Problem: determine the pressure that gives ScAl2 (cubic Laves) a shortest interatomic distance of 2.592 Å ± 0.004 Å. Method: PBEsol, as run in the unnamed plane-wave code. Runs can be carried out at -2, -1, 0, 0.3, 0.7, 1.5, 3, 5, 7.5 and 10 GPa, and at no other setting.

The search starts at 0 GPa. The result there is 2.661 Å. The current value is too high, and pressure usually brings the atoms closer together. Accordingly, 0.7 GPa is chosen next. It gives 2.655 Å. A straight line through the last two points puts the target near 8.05 GPa. We run at 7.5 GPa, the nearest available setting, and obtain 2.600 Å. Since the last step did not go far enough, the search proceeds to 10 GPa, where the result is 2.582 Å. No setting meets the target. The target of 2.592 Å lies between the results for 7.5 GPa and 10 GPa, which are neighbouring settings, but neither result is within the tolerance. The closest is 7.5 GPa, with 2.600 Å. A straight line between the two results reaches 2.592 Å at about 8.61 GPa.